### Biaxial strain in the (001) plane as a control on the volume per atom of ZrSi (Pnma)

We search for the biaxial strain in the (001) plane that brings the volume per atom of ZrSi (Pnma) to 16.911 Å³ within 0.030 Å³, using PBEsol in VASP. Runs are available at -2.4, -1.6, -0.8 and 0 % and at no other setting.

The first run, at −2.4 %, gives 16.695 Å³. It is known that stretching a crystal usually gives it more volume. As the present result is too low, the search continues with −1.6 % and finds 16.899 Å³. That meets the target of 16.911 Å³ within the tolerance, and the search stops after two runs.